Finding the shear strain between [010] and [001] at which Si7SnC8 (Pm) reaches a chosen band gap

Calculations with r2SCAN in the unnamed code are used to find out which shear strain between [010] and [001] brings the band gap of Si7SnC8 (Pm) to 1.82 eV, to within 0.01 eV. Only a fixed set of settings is available for the runs, namely 0, +2.25, +4.5 and +6.75 %.

A first run is made at 0 %, and it gives 1.84 eV. Since the first result was too high and it came from the setting at the very end of the range, the search had to move in the only direction left. This led to +4.5 %, which gave 1.76 eV. With the target between the results for 0 % and +4.5 %, the setting +2.25 % is tried next. It gives 1.82 eV. The result is within the tolerance, so the search is complete after three runs.

All of these runs are collected in the following table, in the order they were carried out.

```
strain (%)  band gap (eV)
0                    1.84
4.5                  1.76
2.25                 1.82
```